Setting the maximum zone-centre phonon frequency without LO shift of Hf (hcp) through the pressure

The question here is at which pressure the maximum zone-centre phonon frequency without LO shift of Hf (hcp) reaches 97 cm⁻¹, within 1 cm⁻¹. I answered it with PBE calculations in CP2K. I should say that runs are possible at 0, 1.5, 3, 4.5 and 6 GPa and at nothing in between.

The first run was at 4.5 GPa, with a result of 112 cm⁻¹. This is above the target, but a single run doesn't show which way to move. A second run at 1.5 GPa gave 102 cm⁻¹.

The linear estimate from the two latest runs is about 0.0 GPa. At 0 GPa, the nearest setting available, the result was 97 cm⁻¹. This result is close enough to 97 cm⁻¹, so no further runs are needed. The search took three runs in total.